Screening crystals that contain arsenic by density

Target: a density of 3.439 g/cm³, within 0.100 g/cm³. Candidates: 10 crystals that contain arsenic. Each is calculated with r2SCAN in VASP, one at a time.

The candidates and their known mean atomic mass are listed here.

```
candidate     structure  mean atomic mass (u)
TaBe2SbAs4         Pmm2                    78
Pb2As2O7          Fd-3m                    61
Mg3Cd3As4         P-43m                    71
Al5InAs3P3           Cm                    47
AlGaIn3As4P          Cm                    77
Ga8Sb2As3P3          Pm                    70
Sr2TlAsI2         P-6m2                   118
AlIn7AsP7            Pm                    70
Zn2Ge2SbAsP2         P1                    67
ZrHf2AsC            R3m                   107
```

In earlier results for crystals that contain arsenic, mean atomic mass and density mostly rise together. We pick candidates with this in mind.

The first candidate is Ga8Sb2As3P3. Its density comes out at 5.006 g/cm³.

Too high. Next is Al5InAs3P3, whose mean atomic mass is lower at 47 u. The result is 3.495 g/cm³.

That is within the tolerance, so this crystal is the one sought. The search took two runs.